The aim here is to find the biaxial strain in the (0001) plane at which MoSeS (P3m1) has a band gap of 0.937 eV, give or take 0.020 eV, using calculations with HSE06@PBE in GPAW 26.7.0. The crystal structures had already been relaxed with PBE+D3(BJ) before these calculations were made. Only certain settings are open to the calculations here, namely -0.75, 0, +0.75 and +1.5 %.

We begin at 0 %, which yields 1.099 eV. The result lies above the target. To learn which way to move, we need a second point, so the next run is at −0.75 %. It comes out at 1.155 eV. A straight line through the last two runs reaches the target at about +2.17 %. The nearest available setting is +1.5 %, which gives 0.785 eV. A linear estimate from the last two runs points to roughly +0.58 %, so the next run is at +0.75 %, the nearest available, giving 0.937 eV. The result is within the tolerance, so the search finishes after four runs.